# Which share of Si replaced by Ge gives the target band gap for SiO2 (Fd-3m)

The question was at which share of Si replaced by Ge the band gap of SiO2 (Fd-3m) reached 6.236 eV, within 0.100 eV. I answered it with calculations using HSE06@PBE in GPAW. Before these runs, the structures had already been relaxed with PBEsol. The calculations could only be run at 0, 25, 50, 75 and 100 %.

Starting at 25 %, I got 6.694 eV. The value was above the target, but a single run gave no direction, so I tried 75 % as well. That gave 5.442 eV. The last two runs, joined by a straight line, pointed to about 43 %. The closest setting I could use was 50 %, and it gave 6.226 eV. That matched the target of 6.236 eV within the tolerance, so I stopped.